This section identifies which of 13 lead-doped crystals reaches a change in volume per atom of 2.765 % to within 0.200 %. Each candidate is calculated in turn with PBEsol in Quantum ESPRESSO.

Earlier calculations provide the distance to the site's neighbours of each candidate, listed as follows.

```
candidate,crystal structure,defect,mean distance to neighbours (Å)
AlGaSbP,R3m,"Pb-doped, cell of 28 atoms",2.79
GaInP2,P3m1,"Pb-doped, cell of 32 atoms",2.65
MgVCrO4,Imma,"Pb-doped, cell of 28 atoms",2.33
LaCuSi,P6_3/mmc,"Pb-doped, cell of 24 atoms",2.62
KCr2TlF6,Fm-3m,"Pb-doped, cell of 40 atoms",2.79
TiO,NiAs type,"Pb-doped, cell of 36 atoms",2.47
Sc3InN4,I4/mmm,"Pb-doped, cell of 32 atoms",2.35
Nb3In,Pm-3n,"Pb-doped, cell of 32 atoms",2.96
NaCoCl3,Cmcm,"Pb-doped, cell of 30 atoms",2.94
TaB2,P6/mmm,"Pb-doped, cell of 24 atoms",2.56
TiNbInC,P-6m2,"Pb-doped, cell of 32 atoms",3.07
AlInSbP,P3m1,"Pb-doped, cell of 36 atoms",2.82
LiCl,rock salt,"Pb-doped, cell of 32 atoms",2.89
```

The choice of candidates follows a trend from earlier results for lead-doped crystals: a larger distance to the site's neighbours mostly comes with a smaller change in volume per atom.

We start with Pb-doped GaInP2, which gives 0.941 %.

This is below the target, so a crystal with a smaller distance to the site's neighbours is next: Pb-doped TiO, with 2.47 Å. It gives 4.770 %.

The linear estimate from the last two results places the target near a distance to the site's neighbours of 2.56 Å. The closest remaining candidate is Pb-doped TaB2, at 2.56 Å, which yields 5.541 %.

Against the rule of thumb, Pb-doped TaB2 leads away from the target, indicating that the distance to the site's neighbours alone does not decide the result. We continue the search. Since the result exceeds the target, the next candidate has a larger distance to the site's neighbours. This is Pb-doped LaCuSi (2.62 Å), which gives 2.869 %.

With a result matching 2.765 %, this crystal is the one sought, identified after four runs.